Biaxial strain in the (0001) plane and the mean nearest-neighbour distance of GaInP2 (R3m)

Target: a mean nearest-neighbour distance of 2.446 Å for GaInP2 (R3m), within 0.001 Å. Variable: biaxial strain in the (0001) plane. Method: GFN1-xTB in tblite. Runs can be made only at -0.75, 0, +0.75 and +1.5 %. Settings in between cannot be run.

Start at 0 %. Result: 2.452 Å.
Because stretching a crystal usually moves its atoms apart and the current value is too high, the next setting to try is -0.75 %. This yields 2.446 Å.
The tolerance is met. The search stops here.